We want to know at which share of Ti replaced by Sn the density of TiO2 (I4_1/amd) reaches 5.8 g/cm³, within 0.1 g/cm³. We answer this with rigid-ion Morse calculations in LAMMPS 22 Jul 2025. Runs are available at 0, 25, 50, 75 and 100 % and at no other settings.

Starting at 25 %, we get a result of 4.6 g/cm³.

That is below the target. To learn which way to go we need a second point, and at 75 % the result is 5.8 g/cm³.

With this result inside the tolerance, we stop after two runs.